**Selecting from crystals that contain silicon by maximum zone-centre phonon frequency without LO shift**

The aim is to find which of 10 crystals that contain silicon has a maximum zone-centre phonon frequency without LO shift of 923.85 cm⁻¹, to within 20.00 cm⁻¹. The maximum zone-centre phonon frequency without LO shift is calculated for one candidate at a time with BEEF-vdW in VASP 6.6.1. The mean atomic mass of each candidate is already known and is listed below.

```
candidate          mean atomic mass (u)
LaSi2 (I4_1/amd)                  65.03
SiC (P3m1)                        20.05
SiTe2 (CdI2 type)                 94.43
Y2Si2S7 (C2/m)                    41.67
Ca2SiO4 (I4/mmm)                  24.61
Sr2SiO4 (I4/mmm)                  38.19
MgBeSi2As4 (I-4)                  48.65
Y2Si2Se7 (C2/m)                   71.53
RuSiO4 (Cmmm)                     32.19
Fe2CoSi (F-43m)                   49.68
```

Among crystals that contain silicon, a higher mean atomic mass has mostly gone with a lower maximum zone-centre phonon frequency without LO shift in earlier results. The search uses this to pick the next candidate.

1. The first candidate is RuSiO4, with a maximum zone-centre phonon frequency without LO shift of 843.21 cm⁻¹.
2. Since this lies below the target, the next candidate is Ca2SiO4, with a lower mean atomic mass of 24.61 u. It gives 683.06 cm⁻¹.
3. Ca2SiO4 goes against the expected trend, moving the result away from the target. Other factors besides the mean atomic mass must matter. As the result is too low, the search moves to a lower mean atomic mass, choosing SiC (20.05 u). This gives 913.86 cm⁻¹.

This is the crystal that matches 923.85 cm⁻¹, so the search finishes here.